At what shear strain between [0001] and [11-20] does the mean nearest-neighbour distance of ZrMoN2 (R-3m) come to 2.220 Å, within a tolerance of 0.003 Å? Calculations with PET-OMat-S in UPET are used to find out. For this question the available runs cover 0, +2.25, +4.5 and +6.75 % only.

The opening run is made at +4.5 % and comes out at 2.180 Å. Since the result is too low and one run cannot indicate the direction, +6.75 % is tried next, with the result 2.160 Å. By a linear estimate from the last two runs, the target should lie near 0.0 %. Using the closest available setting, 0 %, gives 2.221 Å. With this the result falls inside the tolerance, so no further runs are needed.